I wanted the biaxial strain in the (110) plane at which GaN (zinc blende) has a mean nearest-neighbour distance of 1.9174 Å, to within 0.0020 Å. To find it, I ran Stillinger-Weber in LAMMPS 22 Jul 2025. The only settings available for runs are -3, -2, -1 and 0 %.

I started at 0 %, which gives 1.9538 Å. The result so far is too high. Since stretching a crystal usually moves its atoms apart, I moved to −1 %, which gives 1.9410 Å. The linear estimate from the last two points is about −2.8 %. I ran the closest available setting, −3 %, and got 1.9166 Å. This lies within the tolerance, which ends the search after three runs.